At which biaxial strain in the (0001) plane does the mean nearest-neighbour distance of ZrHfCN (R3m) reach 2.268 Å, to within 0.002 Å? Calculations with PET-OMAD-S in UPET are used to find out. A run may be requested at -2, -1, 0, +1 and +2 %, but not at any other setting.

The search starts at 0 %. The result there is 2.279 Å. So far the result is too high. Given that stretching a crystal usually moves its atoms apart, the setting on the side indicated is -1 %, and it yields 2.269 Å. This is within the tolerance of the target, and the search is complete.